# Finding the thickness of a film with (111) faces that gives CdF2 (fluorite) a desired band gap

For CdF2 (fluorite), the thickness of a film with (111) faces is sought at which its band gap comes to 3.06 eV, within 0.01 eV, by means of PBE calculations performed with Quantum ESPRESSO. Calculations are available only at 9.5, 12.7, 15.9 and 19 Å, so the answer can be given only in terms of these settings.

Starting at 15.9 Å, the first run returns 2.97 eV. This is too low, and a single run does not show in which direction the setting should move, so a second run is made at 9.5 Å, giving 3.06 eV. This lies within the tolerance of the target, and the search therefore ends here.